# Crystals of space group R-3m with a chosen mean nearest-neighbour distance

Which of these 11 crystals of space group R-3m has a mean nearest-neighbour distance of 2.0496 Å, within 0.0500 Å? The mean nearest-neighbour distance is calculated with PET-OMAD-S in UPET 0.3.1, one candidate at a time. Below is the mean atomic mass of each candidate, known beforehand.

\begin{tabular}{lr}
\hline
candidate & mean atomic mass (u) \\
\hline
CoPtTe2 & 127.30 \\
V2O3 & 29.98 \\
Co4CuPt3O8 & 63.28 \\
InSbTe2 & 122.94 \\
ScAgO2 & 46.21 \\
Zr2Hf2WC5 & 78.33 \\
Sc3InN4 & 38.21 \\
Ir & 192.22 \\
ZrNbC2 & 52.04 \\
Ca2Mg3Si & 30.19 \\
MgHfBi2 & 155.19 \\
\hline
\end{tabular}

In earlier results for crystals of space group R-3m, the ones with a higher mean atomic mass mostly had a larger mean nearest-neighbour distance as well. This serves as a guide for the search. First up is ZrNbC2, with a result of 2.2590 Å. That is above the target. Next comes V2O3, with a lower mean atomic mass of 29.98 u, and it gives 1.7579 Å. A linear estimate based on the last two results gives a mean atomic mass of about 42.82 u. Since ScAgO2 is nearest among those left, at 46.21 u, it is calculated next and gives 2.0669 Å. This is the crystal that was being looked for, so the search ends here.